## Which biaxial strain in the (0001) plane gives Hf2AlW2C3 (P-3m1) the volume per atom we want?

Using SevenNet-l3i5 in SevenNet, I look for the biaxial strain in the (0001) plane at which the volume per atom of Hf2AlW2C3 (P-3m1) equals 13.18 Å³, within 0.04 Å³. For this exercise, runs are possible at -3, -1.5, 0, +1.5 and +3 % only.

My first run, at 0 %, gives 13.53 Å³. The value so far is too high. Since stretching a crystal usually gives it more volume, I know which side to search on, and I try −3 % next. It gives 13.19 Å³. Close enough: the search finishes here, after two runs in total.